### Finding the pressure that gives Ti2CN (P4/mmm) a chosen lattice parameter c

Using SevenNet-0 in SevenNet, we vary the pressure for Ti2CN (P4/mmm) until its lattice parameter c comes to 4.273 Å, within 0.002 Å. We can run the calculations at 0, 2, 4, 6 and 8 GPa, and at no other settings.

At 0 GPa, the first result is 4.285 Å. Because pressure usually shortens the lattice parameters, a value that is too high calls for 4 GPa next. This run gives 4.264 Å. From the last two runs, a linear estimate places the target at about 2.3 GPa. At 2 GPa, the nearest available setting, we obtain 4.274 Å. This is within the tolerance, so the search ends here.